### Finding the biaxial strain in its plane that gives ScInTe2S (single layer) the band gap we want

The question here is at which biaxial strain in its plane the band gap of ScInTe2S (single layer) reaches 0.820 eV, within 0.010 eV. We'll answer it with LAK calculations in VASP. Keep in mind that the choices are -2, -1, 0, +1 and +2 %. We can't do a run at any other setting.

First try: -2 %, which gives 0.522 eV. Too low on the first try, and that was at the end of the range, so there is nothing further in that direction. We go to -1 %, which comes out at 0.616 eV.

A straight line through the last two runs hits the target at about +1.2 %. The nearest setting we can use is +1 %, which gives 0.769 eV. If you draw a straight line through the last two points, it reaches the target near +1.7 %. So we go to +2 %, the closest available, and get 0.819 eV. So we're within the tolerance, and that ends the search.

All the runs we just went through are collected below, in the order they were made.

```
strain (%)  band gap (eV)
-2                  0.522
-1                  0.616
1                   0.769
2                   0.819
```